Using UPET 0.3.1 with PET-MAD-S 1.6, we search for the strain along [11-20] under uniaxial stress at which the volume per atom of Al2O3 (R-3c) equals 8.55 Å³ to within 0.01 Å³. The settings open to us are limited to -0.8, 0, +0.8 and +1.6 %, so only these can be considered.

A first run at 0 % gives a value of 8.51 Å³.

We know that stretching a crystal usually gives it more volume. With the current value too low, this points to +1.6 % as the next setting, and the run there gives 8.59 Å³.

If we draw a straight line through the last two results, it meets the target near +0.80 %. We therefore run at +0.8 %, the closest available setting, and obtain 8.55 Å³.

The result is within the tolerance of the target value, so no further runs are needed. In total the search took three runs.